## Biaxial strain in the (001) plane needed for a given in-plane stress in Mo2SeS3 (P2_1/m)

Which biaxial strain in the (001) plane gives Mo2SeS3 (P2_1/m) an in-plane stress of -6.7 GPa, to within 0.6 GPa? rev-vdW-DF2 runs in VASP settle this. Runs are possible only at the following settings: -2.4, -1.2, +1.2 and +2.4 %.

At +2.4 % the first run gives 5.6 GPa. So far the value is too high, and more stretching needs more tensile stress. Hence the next run uses +1.2 %. Result: 2.9 GPa.

By a straight line through the last two points, the target lies at about -3.1 %. -2.4 % is nearest and gives -6.7 GPa. This lies within the tolerance of the target, so no further run is needed. Total: three runs.